This section identifies a crystal among 10 crystals that contain oxygen whose density equals 9.793 g/cm³ within 0.100 g/cm³. Each candidate is calculated in turn with PBEsol in VASP.

All candidates come with a known mean atomic mass, given in the following table.

| candidate | structure | mean atomic mass (u) |
|---|---|---|
| Ba3Ta2NiO9 | P-3m1 | 65 |
| Ca2VGeO6 | P4/mmm | 30 |
| LaYCu2Te2O2 | P4mm | 80 |
| Mn3AlAuO8 | Cm | 40 |
| YTaGe2O6 | Fm-3m | 51 |
| TaNbTl2O6 | P4/mmm | 78 |
| Li2MgMn3O8 | R-3m | 24 |
| Li2Nb2Te3O3 | R3 | 63 |
| KInCu2O4 | Amm2 | 43 |
| HfTiO4 | Pmmm | 48 |

For crystals that contain oxygen, a higher mean atomic mass mostly goes with a higher density in earlier results. We use this trend to choose the next candidate.

1. The search begins with Mn3AlAuO8, which yields 6.404 g/cm³.
2. The result lies below the target, which points to TaNbTl2O6 with its higher mean atomic mass of 78 u. It yields 9.838 g/cm³.

The crystal thus meets the target of 9.793 g/cm³, and no further candidate is needed.